**Determination of the strain along [001] under uniaxial stress that gave SiO2 (I4_1/amd) the wanted mean nearest-neighbour distance**

Calculations with BKS in LAMMPS were run to find the strain along [001] under uniaxial stress that brought the mean nearest-neighbour distance of SiO2 (I4_1/amd) to 1.7397 Å within 0.0006 Å. Only the settings -2, -1, 0, +1 and +2 % were available for runs.

Run one was done at -2 % and gave 1.7462 Å.

The initial setting was at one end of the range, and the result was too high. All remaining candidates lay on one side of it. The next run used -1 % and gave 1.7432 Å.

A linear estimate from the last two results put the target at about +0.2 %. The run was made at 0 %, the closest setting, and gave 1.7400 Å.

The search ended at 0 %, where 1.7400 Å met the target. It required three runs in all.